The density of crystals that contain tungsten and a search for a target value

The question is which of 11 crystals that contain tungsten has a density of 8.39 g/cm³, within 0.30 g/cm³. The density is calculated for one candidate at a time, with AM05 in VASP 6.6.1. We know the mean atomic mass of each candidate in advance. The table shows these values.

| candidate | mean atomic mass (u) |
|---|---|
| HfWN2 (C2/m) | 97.6 |
| Al5CoW2 (P4/mmm) | 70.2 |
| WMoSiC (P3m1) | 80.0 |
| W2MoSi6 (C222) | 70.2 |
| TiWN2 (P4/mmm) | 64.9 |
| ZrWN2 (P4/mmm) | 75.8 |
| HfWN2 (P4/mmm) | 97.6 |
| TiTaW2 (P4mm) | 149.1 |
| W5Mo3 (R32) | 150.9 |
| Nb3W5 (R32) | 149.7 |
| RhW (Pmma) | 143.4 |

For crystals that contain tungsten, earlier results link mean atomic mass and density. When the mean atomic mass is higher, the density is mostly higher as well. This guides the search.

We start with Nb3W5. The calculation gives 15.05 g/cm³. The result is too high. The search moves to a lower mean atomic mass. The next candidate is Al5CoW2, at 70.2 u. It yields 8.22 g/cm³. The value meets the target of 8.39 g/cm³. The search ends with this crystal.